**Search over strain along [001] under uniaxial stress for a chosen density of TiWSi2 (Imm2)**

The target is a density of 8.286 g/cm³ for TiWSi2 (Imm2), with a tolerance of 0.004 g/cm³. The setting varied is the strain along [001] under uniaxial stress. Each run uses PBEsol in VASP. Calculations are available only at -1, -0.5, 0, +0.5 and +1 %.

Run 1 is at −0.5 % and gives 8.305 g/cm³. A result that is too high calls for a change of setting. The change is chosen because stretching a crystal usually lowers its density. +0.5 % is taken next. It yields 8.265 g/cm³.

The last two runs define a straight line. It meets the target at about −0.02 %. The next run is at 0 %, the nearest available setting, and gives 8.285 g/cm³. The target of 8.286 g/cm³ is reached within the tolerance. The search ends after three runs.